We want to know the biaxial strain in the (010) plane for which the density of HfVO4 (P2_1) comes to 6.94 g/cm³ within 0.01 g/cm³. Calculations with PET-OMat-S, carried out in UPET, will tell us. The set of possible settings is fixed: runs can be made at 0, +1, +2 and +3 %, but not at any other value.

The first calculation, at 0 %, yields 7.06 g/cm³. Our current result is too high, and we know that stretching a crystal usually lowers its density. This tells us which side of the range to search, and the next run, with +1 %, gives 7.00 g/cm³. If we draw a straight line through the two most recent results, it meets the target near +2.0 %. We therefore run at +2 %, the closest setting we can use, and get 6.94 g/cm³. Since the value now falls within the tolerance, no further runs are needed, and the search finishes after three runs.